# Effect of pressure on the shear modulus of Mo (bcc)

The pressure at which Mo (bcc) attains a shear modulus of 131.4 GPa, within 0.5 GPa, is sought through calculations with PBEsol in VASP. The computed data cover only the settings 0, 2.5, 5 and 7.5 GPa.

The first run, at 2.5 GPa, gives 128.0 GPa. This is too low, and the direction is not yet known, so a second run is made at 0 GPa, giving 124.9 GPa.

A linear estimate places the target at about 5.2 GPa. The run at the nearest setting, 5 GPa, yields 131.1 GPa. This meets the target within the tolerance and concludes the search.